## Finding the biaxial strain in the (0001) plane that gives LaNdBi2 (R-3m) the wanted strain normal to the plane

This page tracks a search: what biaxial strain in the (0001) plane brings the strain normal to the plane of LaNdBi2 (R-3m) to −1.9 %, to within 0.3 %? The calculations use PBE in VASP. The workflow accepts only -3, -1.5, +1.5 and +3 % as settings, so the answer has to come from this list.

At −1.5 %, the first calculation yields 1.1 %.

With the value too high, we turn to +1.5 %, because a crystal that is stretched in a plane usually gets thinner across it. This run gives −1.7 %. That is close enough to the target of −1.9 %, and the search ends.